**Choosing the biaxial strain in the (0001) plane that gives AlGa5As6 (P3m1) a wanted in-plane stress**

The question is at which biaxial strain in the (0001) plane the in-plane stress of AlGa5As6 (P3m1) reaches 2.7 GPa, within 0.3 GPa. Calculations with GFN1-xTB in tblite answer it. Runs can be carried out at -2.4, -1.2, +1.2 and +2.4 % and at no other settings.

The first setting tried is -2.4 %. The calculation gives -3.0 GPa. The current value is too low. From physics, more stretching needs more tensile stress. The search therefore moves to -1.2 %. This run gives -1.2 GPa. By a linear estimate, the target lies at about +1.4 %. We take the nearest available setting, +1.2 %. The result is 1.4 GPa. Drawing a straight line through the last two results gives about +2.4 % for the target. The nearest setting available is +2.4 %. It yields 2.6 GPa. This is within the tolerance of the target. The search stops here.